The task is to find one of 13 crystals of space group P6_3mc whose minimum optical phonon frequency is 32.56 cm⁻¹, within 3.00 cm⁻¹. The minimum optical phonon frequency is obtained from calculations with PBE in GPAW, made for a single candidate at a time.

The table below lists the mean atomic mass, already known, for each of the candidates.

```json
[
  {"candidate": "VSiC2", "mean atomic mass (u)": 25.76},
  {"candidate": "CaGa2GeTe", "mean atomic mass (u)": 75.95},
  {"candidate": "VGaC2", "mean atomic mass (u)": 36.17},
  {"candidate": "LiFeN", "mean atomic mass (u)": 25.60},
  {"candidate": "NbGaC2", "mean atomic mass (u)": 46.66},
  {"candidate": "Ge3Sn", "mean atomic mass (u)": 84.15},
  {"candidate": "WC", "mean atomic mass (u)": 97.93},
  {"candidate": "ZnHgSe2", "mean atomic mass (u)": 105.98},
  {"candidate": "Zn3Te2Se", "mean atomic mass (u)": 88.39},
  {"candidate": "NaFeN", "mean atomic mass (u)": 30.95},
  {"candidate": "SiC", "mean atomic mass (u)": 20.05},
  {"candidate": "TaGaC2", "mean atomic mass (u)": 68.67},
  {"candidate": "MgS", "mean atomic mass (u)": 28.18}
]
```

Earlier results for crystals of space group P6_3mc show that those with a higher mean atomic mass mostly have a lower minimum optical phonon frequency. This guides the choice among the candidates. Taking MgS as the first candidate, we obtain a minimum optical phonon frequency of 63.20 cm⁻¹. This is too high, so a crystal with a higher mean atomic mass comes next: NbGaC2, whose mean atomic mass is 46.66 u. It gives 71.71 cm⁻¹. With NbGaC2 the result moves away from the target rather than towards it. The mean atomic mass is thus not all that matters, though it still guides the further search. As the last result is too high, we move to CaGa2GeTe, whose mean atomic mass is higher at 75.95 u, and obtain 30.58 cm⁻¹. The value lies within the tolerance, so this is the crystal the search was meant to find.